Which of the crystals of space group P6_3/mmc that contain aluminium has the density I want?

The task: find among 11 crystals of space group P6_3/mmc that contain aluminium one whose density is 1.98 g/cm³, within 0.20 g/cm³. I worked through the candidates one at a time with PBE in the unnamed code.

Here is the mean atomic mass of each candidate, known in advance:

```
candidate  mean atomic mass (u)
AlCd2                      83.9
Ru2AlC                     60.3
AlTl3                     160.0
Mg2Al                      25.2
AlNi3                      50.8
AlNi4                      52.4
HfAl2N3                    45.7
AlGaN                      36.9
KAlAs3                     58.2
Al2Pt                      83.0
RbAl2                      46.5
```

Earlier results for crystals of space group P6_3/mmc that contain aluminium show that those with a higher mean atomic mass mostly have a higher density, and I used this to guide my choice.

I started with AlNi3, which gives 7.43 g/cm³. That is too high, so next comes a crystal with a lower mean atomic mass: Mg2Al, with 25.2 u. It gives 2.04 g/cm³. That value is what I was looking for, so the search ends with this crystal.